Finding the biaxial strain in the (010) plane that gives HfTi3N2 (Amm2) a chosen mean nearest-neighbour distance

This section follows a search for the biaxial strain in the (010) plane at which the mean nearest-neighbour distance of HfTi3N2 (Amm2) equals 2.0945 Å within 0.0006 Å, using PBEsol in VASP 6.6.1. It is worth keeping in mind that the runs are limited to a fixed set of settings, namely -0.5, 0, +0.5 and +1 %.

Our first run is at 0 %. It gives 2.0892 Å. Our current result is too low. We know from physics that stretching a crystal usually moves its atoms apart. This points to +1 % as the next setting, and the calculation gives 2.0965 Å. Drawing a straight line through the last two results, we expect the target near +0.73 %. We run the closest available setting, +0.5 %, and obtain 2.0949 Å. This agrees with the target within the tolerance, which concludes the search.